At which pressure does SnSe (GeS type) have a volume per atom of 18.8 Å³, within 0.4 Å³? The calculations below, done with PBE+D3(BJ) in the unnamed plane-wave code, answer this. Runs are possible only at -2, -1, 0, 2.1, 4.5, 9, 15, 22.5 and 30 GPa.

At 0 GPa, the first run gives 26.3 Å³. The value so far is too high. Since pressure lowers the volume per atom, the next run was 9 GPa, which gave 22.4 Å³. From a straight line through the last two points, the target falls at about 17.3 GPa. At 15 GPa, the nearest setting, the result is 21.0 Å³. The last two runs give a linear estimate of about 24.4 GPa. The next run is at 22.5 GPa, the nearest setting, and gives 19.8 Å³. A straight line through the last two runs reaches the target at about 28.8 GPa. The nearest available setting is 30 GPa, which gives 18.9 Å³. The result is within the tolerance. The search is finished after five runs.